**Searching crystals that contain silver for a target minimum direct gap**

The task is to find which of 15 crystals that contain silver has a minimum direct gap of 1.38 eV, within 0.08 eV. The minimum direct gap is calculated for one candidate at a time, with PBEsol in VASP.

Earlier calculations supply the formation energy. The table gives it for every candidate.

| candidate | structure | formation energy (eV/atom) |
|---|---|---|
| Cs2InAgF6 | Fm-3m | −2.3768 |
| KInAg2F6 | Fm-3m | −1.7048 |
| K4AgAuSbAs | Cm | −0.4256 |
| Zr2AlAgO6 | Pmm2 | −2.6153 |
| Li2Ag2BrCl3 | R3m | −1.0927 |
| YScAg2H8 | I-4 | −0.2716 |
| Li3AgBr4 | R-3m | −1.3412 |
| NaAgCl2 | Amm2 | −1.0872 |
| AgAsF4 | Pmn2_1 | −1.5865 |
| Ag2SnBr4Cl2 | I4/mmm | −0.4197 |
| AgSb2 | P2_1/c | 0.1083 |
| NbAg3Se4 | P-43m | −0.3860 |
| LaZnAgAs2 | P3m1 | −0.6773 |
| BaAg2Se2 | I4/mmm | −0.8796 |
| Cs2K3AgTeO2 | P-4m2 | −0.9948 |

Earlier results for crystals that contain silver show a trend. Those with a higher formation energy mostly have a smaller minimum direct gap. This guides the choice. The rule applies only to crystals that contain silver.

The search starts with LaZnAgAs2. The result is 0.26 eV. That is too low. The next candidate has a lower formation energy. It is KInAg2F6, with a formation energy of −1.7048 eV/atom. It gives 2.55 eV. The last two results define a straight line. It reaches the target at a formation energy of roughly −1.1798 eV/atom. Li2Ag2BrCl3, at −1.0927 eV/atom, is the nearest remaining crystal. It yields 2.42 eV. That is too high. The next candidate has a higher formation energy. It is BaAg2Se2, with a formation energy of −0.8796 eV/atom. It gives 0.74 eV. A linear estimate from the last two results points to a formation energy near −0.9608 eV/atom. The closest candidate left is Cs2K3AgTeO2, with −0.9948 eV/atom. Its result is 1.21 eV. The result is too low. Next comes NaAgCl2, with a lower formation energy of −1.0872 eV/atom. Its value is 2.04 eV. No crystal was found. By the guiding rule, the formation energy should lie between −1.0872 eV/atom and −0.9948 eV/atom. None of the remaining candidates has a formation energy in that window. The nearest value was 1.21 eV, for Cs2K3AgTeO2. The target was 1.38 eV.